From a set of 12 crystals of three elements, a crystal with a minimum direct gap of 4.8 eV is sought, with a tolerance of 0.2 eV. The minimum direct gap is computed for one candidate at a time using PBE+D3(BJ) in GPAW. All calculations were performed on structures that had been relaxed beforehand with r2SCAN. The table below gives the known mean atomic mass of every candidate.

| candidate | structure | mean atomic mass (u) |
|---|---|---|
| Ag3SnP7 | P2_1/m | 60 |
| Ge3Sn3N8 | C2 | 49 |
| Cd2TeSe | R3m | 108 |
| Cu3AgBr4 | P-43m | 77 |
| MgHgSe2 | P6_3mc | 96 |
| ZnBe2F6 | C222 | 22 |
| Ag3PbP7 | P2_1/m | 68 |
| SrSnO3 | Pnma | 51 |
| Al3Sb2As | Imm2 | 67 |
| Si2GeO6 | C222 | 25 |
| Cd2TeSe | P-4m2 | 108 |
| KInS2 | R-3m | 55 |

Previous calculations on crystals of three elements show a tendency for the minimum direct gap to be smaller when the mean atomic mass is higher. This tendency informs the choice of the next candidate.

1. The search begins with Ag3PbP7. Its minimum direct gap is calculated to be 0.7 eV.
2. This is too low, so a crystal with a lower mean atomic mass is chosen next: ZnBe2F6, with a mean atomic mass of 22 u. It gives 6.0 eV.
3. From the last two results, a linear estimate indicates a mean atomic mass of approximately 32 u. The next candidate is therefore Si2GeO6 (25 u), with the result 4.8 eV.

This crystal is therefore the one sought, and the search ends after three runs.